Using PBEsol in VASP, we look for the pressure that brings the lattice parameter b of AlInSbP (Pmm2) to 5.208 Å, within 0.003 Å. The runs can only be made at the following settings: 0, 0.5, 1, 1.5 and 2 GPa.

The first run, at 0 GPa, gives 5.238 Å. At this point the value is too high. It is known that pressure usually shortens the lattice parameters, so the search moves to 1 GPa. The result there is 5.210 Å. This meets the tolerance, and the search finishes.